Finding the pressure that gives Si5SnC4 (R3m) the wanted density

The aim is to find the pressure at which Si5SnC4 (R3m) has a density of 4.00 g/cm³, to within 0.01 g/cm³. Each run uses GFN1-xTB in tblite 0.8.0. Only the settings 0, 1.5, 3 and 4.5 GPa can be computed.

Run one is made at 1.5 GPa and gives 3.94 g/cm³.

So far the result is too low. It is known that pressure raises the density. The search therefore moves to 3 GPa, which gives 3.97 g/cm³.

A linear estimate from the last two results puts the target near 4.5 GPa. The closest setting available, 4.5 GPa, gives 4.00 g/cm³.

This meets the tolerance. The search is complete.